We want the biaxial strain in the (001) plane at which Cs2ScTlCl6 (Fm-3m) has a volume per atom of 33.111 Å³, to within 0.070 Å³. To find it we run PBEsol in VASP at several settings. Runs are possible only at -0.8, 0, +0.8 and +1.6 %.

We start at 0 % and get 32.664 Å³. The value so far is too low. Since stretching a crystal usually gives it more volume, the next setting to try is +0.8 %, which gives 33.108 Å³. The result lies within the tolerance, and we stop the search at this point.